Using PET-MAD-S 1.6 in UPET 0.3.1, we look for the strain along [001] under uniaxial stress at which the uniaxial stress of Ta4VCN4 (Cm) comes to -7.656 GPa, with a tolerance of 1.000 GPa. Our runs are limited to the settings -3, -1.5, +1.5 and +3 %.

We begin with a run at -3 %, which gives -15.631 GPa. So far the result is too low. We know that more stretching needs more tensile stress. This points to +1.5 %, which yields 7.261 GPa. The last two runs suggest, by a straight line, that the target lies at about -1.4 %. We therefore run at -1.5 %, the closest available choice, and get -7.323 GPa. The result falls within the tolerance, so no further run is needed.

To keep track of the steps, the table below sets out every run in the order in which it happens.

| strain (%) | uniaxial stress (GPa) |
|---|---|
| -3 | -15.631 |
| 1.5 | 7.261 |
| -1.5 | -7.323 |